A crystal with a formation energy of -1.233 eV/atom, within 0.040 eV/atom, was searched for among 9 crystals that contain selenium. To this end, the formation energy was computed with UPET 0.3.1, using PET-OMat-S+D3(BJ), for one candidate at a time. Earlier calculations provide the mean nearest-neighbour distance for every candidate. These values are given below.

```
candidate      structure  mean nearest-neighbour distance (Å)
WMoSe3S           P2_1/m                               2.4653
AlGaIn2Te2Se2         Pm                               2.5849
ZrHf2Se2S4            Cm                               2.5633
Bi4TeSe5            C2/m                               2.9208
WMo3Se2S6          P-6m2                               2.4332
PbBi6Se10           R-3m                               2.9208
ZnSe            wurtzite                               2.4513
Sb4TeSe5              Cm                               2.8496
Hg8Te7Se            Pmm2                               2.7978
```

The choice of the next candidate was based on earlier results for crystals that contain selenium, according to which a larger mean nearest-neighbour distance is mostly accompanied by a higher formation energy.

Initially, ZrHf2Se2S4 was calculated, and its formation energy was found to be -1.574 eV/atom.

This result is too low, so a crystal with a larger mean nearest-neighbour distance was chosen next: Hg8Te7Se, whose mean nearest-neighbour distance is 2.7978 Å. It gave -0.092 eV/atom.

Fitting a straight line to the last two results pointed to a mean nearest-neighbour distance of about 2.6173 Å. Next was AlGaIn2Te2Se2, with 2.5849 Å, the nearest available. Result: -0.386 eV/atom.

The search was ended without a match after three runs. From the results obtained and the rule used to guide the search, the wanted crystal would be expected to have a mean nearest-neighbour distance between 2.5633 Å and 2.5849 Å, but none of the untried candidates falls within this interval. The closest value was found for ZrHf2Se2S4, at -1.574 eV/atom.